Progress on adjusting strain along [001] under uniaxial stress to bring the volume per atom of BaPSe3 (P2_1/c) to a target value

We want to find the strain along [001] under uniaxial stress at which the volume per atom of BaPSe3 (P2_1/c) comes to 30.19 Å³, to within 0.01 Å³, using PBE calculations in VASP 6.6.1. The available settings are -0.8, 0, +0.8 and +1.6 %, and any answer must come from this list.

A first run at 0 % yields 30.12 Å³. Our current value was too low. Physics helps here: stretching a crystal usually gives it more volume. That fixes the side of the next setting, +0.8 %, and the run there gave 30.19 Å³. That meets the target of 30.19 Å³ within the tolerance, which ends the search after two runs.